Using SIESTA 5.4.2 with LDA, candidates among 11 films that contain strontium are calculated one by one until one has an ionisation energy of 4.3 eV, within 0.1 eV.

Each candidate already has a calculated mean nearest-neighbour distance. These are:

| candidate | crystal structure | film | mean nearest-neighbour distance (Å) |
|---|---|---|---|
| SrF2(001) | Pnma | 7.4 Å | 2.361 |
| Sr2Ca3Cl10(001) | – | 10 Å, Sr at the surface | 2.693 |
| SrZrO2(11-20) | R3m | 5.5 Å | 2.073 |
| BaSrTe2(110) | – | 9 Å, Ba at the surface | 3.257 |
| SrW2O6(010) | C2/m | 8.8 Å | 1.914 |
| SrCdF4(11-20) | R-3m | 4.0 Å | 2.247 |
| SrZnTe2(110) | – | 9 Å, Zn at the surface | 2.900 |
| SrPbTe2(110) | – | 9 Å, Pb at the surface | 3.115 |
| SrWO4(001) | I4_1/a | 5.9 Å | 1.897 |
| SrCu2S2(101) | I4/mmm | 10.7 Å | 2.421 |
| SrSe(110) | rock salt | 19.7 Å | 3.023 |

Choice of candidate uses a trend from earlier results: among films that contain strontium, those with a larger mean nearest-neighbour distance mostly have a lower ionisation energy.

The first calculation, for SrZnTe2(110), gives 5.8 eV. The result is above target. Next comes BaSrTe2(110), whose mean nearest-neighbour distance is larger at 3.257 Å, and it gives 3.9 eV. A straight line through the last two results puts the target at a mean nearest-neighbour distance of about 3.182 Å. Nearest among those left is SrPbTe2(110) (3.115 Å), which gives 5.3 eV. After three runs, still no crystal found. Target: 4.3 eV. Going by the results and the search rule, the mean nearest-neighbour distance of the wanted crystal should lie between 3.115 Å and 3.257 Å. None of the remaining candidates lies there. The nearest result was that of BaSrTe2(110), 3.9 eV.